For PdTeSe (P3m1), the task is to locate the share of Te replaced by I that gives a lattice parameter a of 3.9154 Å, with a tolerance of 0.0006 Å. The runs are done with PBEsol in VASP. The calculations can only be run at the following settings: 0, 11.11, 16.67 and 25 %.

A first calculation at 11.11 % yields 3.9104 Å. That is too low, and a single run does not show which way to move, so a second run follows at 25 %. It gives 3.9153 Å. This agrees with the target within the tolerance, which concludes the search.